This page records a search for the strain along [0001] under uniaxial stress that gives Zr3Al3C5 (P6_3/mmc) a density of 5.011 g/cm³, within 0.005 g/cm³. All runs were made with SevenNet-l3i5 in SevenNet. The runs are restricted to 0, +1, +2 and +3 %.

First, 0 % is tried. This gives 5.072 g/cm³. It is known that stretching a crystal usually lowers its density. With the current value too high, the search was therefore moved to +2 %, which gave 5.012 g/cm³. Since the tolerance is satisfied, the search stops at this point, after two runs.